### The strain along [110] under uniaxial stress that gives KMgF3 (cubic perovskite) a chosen minimum direct gap

For KMgF3 (cubic perovskite), the minimum direct gap depends on strain along [110] under uniaxial stress. The aim is a value of 9.725 eV, within 0.010 eV. The calculations are done with HSE06@PBE in GPAW. A separate method was used for the structures. They were relaxed with PBEsol first. The settings at which a calculation may be performed are restricted to -1.5, 0, +1.5 and +3 %.

The search begins at 0 %. There the value is 9.832 eV.

Too high so far. One point cannot show the trend. The next run is at −1.5 %, and it gives 9.862 eV.

That step was in the wrong direction. So +1.5 %, on the other side, is next. It gives 9.730 eV.

The value is close enough to the target. No further runs are needed.